Target: shortest interatomic distance of La2O3 (P-3m1) equal to 2.374 Å within 0.002 Å, varying pressure. Method PBE, code unnamed. There are no runs outside -2, -1, 0, 0.9, 2.1, 4.5, 9, 15, 22.5 and 30 GPa, so intermediate settings cannot be checked.

At 0 GPa the result is 2.370 Å. The last value is too low, and pressure usually brings the atoms closer together. The next setting is therefore −1 GPa, with a result of 2.375 Å. That is close enough to 2.374 Å to be within the tolerance, so no further runs are needed. The exact value 2.374 Å lies at about −0.800 GPa, by interpolation between runs.